The minimum direct gap of AlB2N3 (Cmcm) should come to 2.79 eV, within 0.01 eV. Runs with rev-vdW-DF2 in Quantum ESPRESSO 7.5 search for the pressure that gives it. The only available settings are 0, 2, 4 and 8 GPa.

The search starts at 0 GPa, which gives 2.63 eV. The opening run took the outermost setting and fell short of the target. This leaves a single direction open. Moving to 4 GPa gives 2.79 eV. This meets the target of 2.79 eV within tolerance, and no further runs are needed.